The question is at which biaxial strain in the (001) plane the volume per atom of W2MoO9 (Cmmm) reaches 15.34 Å³, within 0.05 Å³. Calculations with PET-OMAD-S in UPET provide the answer. Only the settings -1.6, -0.8, 0, +0.8 and +1.6 % can be examined, as the runs are restricted to these values.

The value obtained at 0 %, the starting point, is 15.01 Å³.

It is known that stretching a crystal usually gives it more volume. As the result so far was too low, the search continued with +1.6 %, yielding 15.46 Å³.

A straight line through the last two results reaches the target at about +1.17 %. The nearest available setting is +0.8 %, which gives 15.23 Å³.

The search thus closes without a match. The results at +0.8 % and +1.6 % lie on either side of the target of 15.34 Å³, with +0.8 % the nearer at 15.23 Å³, but neither is within the tolerance. Joining the two results by a straight line puts the target at approximately +1.18 %.